At which pressure does the density of SrZrO3 (P4mm) come to 5.49 g/cm³, within 0.01 g/cm³? We answer this with PBE runs in GPAW. The setup allows runs at 0, 3, 6 and 9 GPa and at no other settings.

We begin with 0 GPa, which yields 5.19 g/cm³. So far the value is too low, and pressure raises the density. This points to 6 GPa as the next setting. It gives 5.40 g/cm³.

We fit a straight line to the last two runs, which hits the target near 8.6 GPa. The run at 9 GPa, closest to that, gives 5.49 g/cm³. This is within the tolerance, so the search stops here.